**Searching crystals of space group P-4m2 for a chosen volume per atom**

There are 12 crystals of space group P-4m2 to choose from, and the one wanted has a volume per atom of 15.4 Å³, to within 0.5 Å³. Its volume per atom is found by calculations with r2SCAN+rVV10 in the unnamed plane-wave code, done for one candidate after another. The following table gives the mean atomic mass of all candidates, which is known beforehand.

```
candidate   mean atomic mass (u)
SiGe3                         61
MgZnO2                        30
ZnCuO2                        40
Ga2PN                         46
MgMnSe2                       59
CaZnO2                        34
MgMnS2                        36
GaInAs2                       84
MgMnTe2                       84
Ti2Co2SbAs                    68
ZrTiCo2Sb2                    83
CdCoSe2                       82
```

The choice of candidates was guided by a trend seen in earlier results for crystals of space group P-4m2: those with a higher mean atomic mass mostly have a larger volume per atom.

For the first candidate, MgMnSe2, the calculated volume per atom is 25.3 Å³. The value is too high. The next choice is therefore MgZnO2, which has a lower mean atomic mass of 30 u, and its result is 11.7 Å³. The result lies below the target, so ZnCuO2 is tried next, as its mean atomic mass is higher (40 u). It gives 11.4 Å³. The result for ZnCuO2 moved away from the target, against the rule of thumb, so the mean atomic mass is not all that counts. The search goes on from here. Since the result is below the target, a crystal with a higher mean atomic mass is chosen next. This is Ga2PN, whose mean atomic mass is 46 u, and it gives 15.3 Å³. This matches the target of 15.4 Å³ within the tolerance, so the search among the crystals ends here.